The candidates are 10 crystals that contain sulfur. The goal is a minimum direct gap of 1.1 eV, within 0.1 eV. We calculate the minimum direct gap of one candidate after another, with mBJ in VASP. All structures had been relaxed with PBEsol first. That is a different method from the one used here.

The mean atomic mass of each candidate is already known:

| candidate | structure | mean atomic mass (u) |
|---|---|---|
| InS | Pnnm | 73.44 |
| Ca4PdS6 | R-3c | 41.74 |
| Pb2TeS | R-3m | 143.51 |
| MgZn2SeS2 | P3m1 | 49.69 |
| Pb5Te2Se2S | Imm2 | 148.12 |
| Zn3Hg2SeS4 | Imm2 | 80.45 |
| KYS2 | R-3m | 48.03 |
| Mg5ZnS6 | Cmmm | 31.61 |
| Mg3Zn2S5 | Immm | 36.40 |
| TiPbSO2 | P4mm | 63.83 |

Among crystals that contain sulfur, earlier results link mean atomic mass and minimum direct gap. A higher mean atomic mass mostly means a smaller minimum direct gap. We pick candidates on that basis.

InS is calculated first. Its minimum direct gap is 2.4 eV. Above the target. The next candidate, Pb2TeS, has a higher mean atomic mass of 143.51 u. It gives 1.0 eV. This crystal matches the target. The search ends.